We vary the share of Sn replaced by Ge for Sn2Te (P2_1/m). The goal is a volume per atom of 37.79 Å³, within 0.40 Å³. The calculations use rVV10 in VASP. Settings in between cannot be run. The allowed settings are 0, 37.5, 50, 87.5 and 100 %.

At 87.5 %, the first run gives 30.30 Å³. The value is too low. To find the direction, we try 50 %. This gives 33.33 Å³. We moved toward the target but did not reach it. We continue to 37.5 %. This gives 34.48 Å³. The last two runs give a linear estimate of about 2 %. The nearest available setting is 0 %. There we get 38.00 Å³. This value is close enough to the target. No further runs are needed.

The next table collects the runs described so far. They are listed in the order they were made.

| share replaced (%) | volume per atom (Å³) |
|---|---|
| 87.5 | 30.30 |
| 50 | 33.33 |
| 37.5 | 34.48 |
| 0 | 38.00 |